### Which of the crystals that contain boron has the desired band gap

The aim of this search is to find which of 15 crystals that contain boron has a band gap of 0.95 eV, within 0.05 eV. The band gap is calculated with HSE06 in PySCF 2.15.1 for one candidate at a time. The crystal structures used here had been relaxed beforehand with PBEsol.

For all candidates the mean atomic mass is available in advance, as shown below.

\begin{tabular}{lr}
\hline
candidate & mean atomic mass (u) \\
\hline
B2Te5 (I4/m) & 94.2 \\
Al3BSb2As2 (Pmm2) & 60.6 \\
BAsO4 (I-4) & 25.0 \\
In2BP3 (I-4m2) & 55.6 \\
B2AsP (P-4m2) & 31.9 \\
BAs (wurtzite) & 42.9 \\
B4AsN3 (P-43m) & 20.0 \\
B4Sb3As (I-42m) & 60.4 \\
AlBAs2 (P-4m2) & 46.9 \\
B4Sb2AsP (P3m1) & 49.1 \\
B4SbAs3 (P-43m) & 48.7 \\
GaBP2 (P-4m2) & 35.6 \\
BP (wurtzite) & 20.9 \\
B2SbAs (P-4m2) & 54.6 \\
AlB3Sb4 (P-43m) & 68.3 \\
\hline
\end{tabular}

Earlier results for crystals that contain boron indicate that a higher mean atomic mass mostly goes together with a smaller band gap. The choice of candidates was based on this.

1. The first calculation is made for AlBAs2 and gives 1.41 eV.
2. As this is above the target, the next candidate is In2BP3, whose mean atomic mass of 55.6 u is higher. Its calculation yields 0.94 eV.

With this result the search is complete: this crystal is the one that was looked for, and it took two runs to find it.